Calculations with PBEsol in Quantum ESPRESSO 7.5 were used to find at which share of Pb replaced by Ba the lattice parameter a of PbF2 (fluorite) came to 5.954 Å, within 0.010 Å. Only the settings 0, 25, 50 and 100 % were open to calculation.

The first run, at 0 %, gave 5.891 Å. The value from the first run was too low, and that run had already used a setting at the limit of the range. This left settings on one side only. The run with 25 % gave 5.960 Å. The target of 5.954 Å was thereby met within the tolerance, and the search ended after two runs.